For SnC (P6_3mc), the goal is a volume per atom of 16.899 Å³ within 0.050 Å³, and PBEsol calculations in VASP 6.6.1 are used to find the biaxial strain in the (0001) plane that achieves it. Only the settings 0, +1.2, +2.4 and +3.6 % were available for the calculations, and any answer must be drawn from them.

Starting at 0 %, the calculation returns 15.919 Å³. The value so far was too low. Because stretching a crystal usually gives it more volume, the next run used +1.2 %, which gave 16.233 Å³.

Following a linear estimate of about +3.7 % from the last two runs, we take the closest available setting, +3.6 %, which gives 16.877 Å³. The value is therefore acceptable, and the search concludes after three runs in total.